Using SevenNet-l3i5 in SevenNet, we calculate the substitution energy of 13 point defects in crystals that contain cobalt one at a time until we find one that reaches 0.45 eV within 0.10 eV. Earlier calculations provide the change in volume per atom for each of the candidates, and we collect these values in the table that follows.

| candidate | crystal structure | defect | change in volume (%) |
|---|---|---|---|
| Mn3Fe3Co2 | P-4m2 | Cr-doped, cell of 32 atoms | -0.273 |
| Co3RuSi3Ge | R3 | Pt-doped, cell of 32 atoms | 0.654 |
| AlFeCo2 | Heusler | Ge-doped, cell of 32 atoms | 0.197 |
| Co3Ru | P6_3/mmc | Ir-doped, cell of 24 atoms | 0.372 |
| FeCo2Ge | Heusler | Si-doped, cell of 32 atoms | -0.702 |
| FeCoPt2 | P4/mmm | Ga-doped, cell of 32 atoms | -0.038 |
| Co3IrSi3Ge | R3 | Au-doped, cell of 32 atoms | 2.228 |
| TiCoSi | P-62m | Bi-doped, cell of 27 atoms | 3.687 |
| FeCoNi | I4mm | Al-doped, cell of 27 atoms | 0.229 |
| Co | fcc | Sn-doped, cell of 27 atoms | 2.683 |
| FeCo3Ni3Pt | P-4m2 | Cu-doped, cell of 32 atoms | 0.345 |
| Mn2GaTlCo4 | R-3m | Fe-doped, cell of 32 atoms | 0.170 |
| Co2NiSi6 | P-3m1 | Ga-doped, cell of 36 atoms | 0.783 |

Among point defects in crystals that contain cobalt, a larger change in volume per atom has mostly gone together with a higher substitution energy in earlier results. We use this trend to decide which candidate to try next. Beginning with Al-doped FeCoNi, we find a substitution energy of -1.01 eV. As the last result is too low, we pick Au-doped Co3IrSi3Ge, whose change in volume per atom of 2.228 % is larger, and find 2.62 eV. The straight line through the two most recent results reaches the target at a change in volume per atom of about 1.033 %. Choosing the nearest remaining crystal, Ga-doped Co2NiSi6 with 0.783 %, we find 0.55 eV. The result lies close enough to the target of 0.45 eV, and this crystal is therefore the one sought.